Calculations with rVV10 in the unnamed plane-wave code serve to determine the strain along [100] under uniaxial stress at which WMo3O12 (Pm) reaches a minimum direct gap of 2.54 eV, within 0.03 eV. The accessible settings are limited to -1.5, -0.75, 0, +0.75 and +1.5 %, and no intermediate values can be run.

The search starts at 0 %, which gives 2.33 eV. The result lies below the target, but one run cannot tell which way to move. At -1.5 %, the second run gives 2.03 eV. Next, a linear estimate through the last two runs gives about +1.05 %, so the run is made at +0.75 %, the nearest available. It gives 2.46 eV. A straight line through the last two runs reaches the target at about +1.17 %. The nearest available setting is +1.5 %, which gives 2.56 eV. This is within the tolerance of the target, and the search ends.